## Solution sheet: effective hole mass of crystals that contain silicon

Among 10 crystals that contain silicon, which one has an effective hole mass of 1.4 mₑ, within 0.1 mₑ? Calculations with rSCAN in VASP 6.6.1 check one candidate at a time. The table below gives the minimum direct gap for each candidate. The values come from earlier calculations.

| candidate | minimum direct gap (eV) |
|---|---|
| Si3Ge7 (R3m) | 0.820 |
| Si3Ge5Sn2 (I-4m2) | 0.317 |
| SiSn (zinc blende) | 0.954 |
| TiSiC2 (R3m) | 1.623 |
| Hf3Si5C8 (P-4) | 0.802 |
| Al2Si2O7 (Fd-3m) | 5.176 |
| MgSiP2 (I-42d) | 1.608 |
| HgSiPN (P3m1) | 0.341 |
| Ti3Si5C8 (P-4) | 1.310 |
| MgSiO3 (R3c) | 6.518 |

The rule for crystals that contain silicon is simple. A larger minimum direct gap mostly comes with a larger effective hole mass. So minimum direct gap guides the search.

1. We begin with MgSiO3 and get 1.8 mₑ.
2. Too high. Next is Al2Si2O7, whose minimum direct gap is smaller (5.176 eV). The result is 1.4 mₑ.

This crystal matches the target. The search ends.